I looked for the share of N replaced by P at which AlN (wurtzite) has a density of 2.3 g/cm³, allowing 0.1 g/cm³ either way, and used PET-OMat-S in UPET 0.3.1 for every run. Runs can be done at 0, 33.3, 66.7, 83.3 and 100 % and at no other setting.

At 83.3 %, the first run gave 2.5 g/cm³. The value is too high, and one run alone does not show the direction. A second run at 100 % gave 2.3 g/cm³. Since this lies within the tolerance, no further runs were needed. The search took two runs in total.